The density of crystals of space group R-3m and the search for a target value

I wanted to find out which of 14 crystals of space group R-3m had a density of 10.70 g/cm³, within 0.30 g/cm³. The candidates were calculated one at a time with PBE in the unnamed plane-wave code. Before the search began, the mean atomic mass of each candidate was known. It is given below.

```
candidate  mean atomic mass (u)
Al4Ga3                     45.3
MgW                       104.1
TaI                       153.9
Sb2Br3                     96.6
KLa                        89.0
Si3As2                     46.8
ScB2N3                     18.1
Al2Cl2F                    28.8
RbNaP3                     40.3
HfC                        95.3
Hf3Ti2N5                   70.1
GeSnTe2                   111.6
Al3As2                     46.2
Sn2TeSe                   111.0
```

For crystals of space group R-3m, earlier results had shown that a higher mean atomic mass mostly went with a higher density. The next candidate was chosen with this in mind. The first calculation was for KLa, and the result was 3.20 g/cm³. The value was too low. The next candidate therefore had a higher mean atomic mass: GeSnTe2, with 111.6 u, which gave 6.18 g/cm³. The last two results, joined by a straight line, pointed to a mean atomic mass of about 145.9 u. The next candidate was therefore TaI, with 153.9 u, and it gave 10.84 g/cm³. This was the crystal that was being looked for, so the search ended.